At what strain along [100] under uniaxial stress does NiPtRu2 (P4/mmm) reach a uniaxial stress of 3.372 GPa, to within 0.700 GPa? Calculations with PBE in CP2K 2026.2 answer this. We can run calculations at -2.4, -1.2, +1.2 and +2.4 % and at no other settings.

The search begins with a run at +2.4 %, giving 6.580 GPa. The current value is too high. It is known that more stretching needs more tensile stress, so −1.2 % is the sensible next step. The run at −1.2 % gives −3.311 GPa.

On a straight line through the two most recent points, the target would be met at about +1.2 %. The closest available setting, +1.2 %, gives 3.314 GPa. This meets the target of 3.372 GPa within the tolerance, so no further runs are needed.

All of the runs above are collected in the following table, in the order in which they were made.

\begin{tabular}{lr}
\hline
strain (\%) & uniaxial stress (GPa) \\
\hline
2.4 & 6.580 \\
-1.2 & -3.311 \\
1.2 & 3.314 \\
\hline
\end{tabular}